Which of the crystals that contain copper has the desired bulk modulus?

To find a bulk modulus of 61.25 GPa, within 6.00 GPa, among 12 crystals that contain copper, I ran SevenNet-0 calculations in SevenNet for one candidate after another. Listed here is the volume per atom of each candidate, as obtained in earlier calculations.

| candidate | structure | volume per atom (Å³) |
|---|---|---|
| Al6NiCuPt2 | P3m1 | 15.406 |
| CoCu6Ag | P4/mmm | 12.552 |
| AlInCu2O4 | C2/m | 12.265 |
| NiCu3Pt2 | Cm | 13.026 |
| In7Cu4Sb | R3m | 22.234 |
| In2CuAg4Pd | Pmm2 | 17.720 |
| CuRh | WC type | 13.385 |
| Co2NiCu | P-6m2 | 11.203 |
| CoCu8 | I4/mmm | 11.732 |
| Li2CuHgSb2 | P3m1 | 21.227 |
| AlCuTe2 | P3m1 | 28.026 |
| Mg2GaCuS4 | I-42m | 21.040 |

Earlier results for crystals that contain copper show that those with a larger volume per atom mostly have a lower bulk modulus, and this is used to guide the choice of candidates.

The calculation for AlCuTe2, the first candidate, gives 48.48 GPa. That is too low, so the next candidate should have a smaller volume per atom: In7Cu4Sb, at 22.234 Å³. It gave 56.32 GPa. The result agrees with 61.25 GPa, which identifies this crystal as the one sought.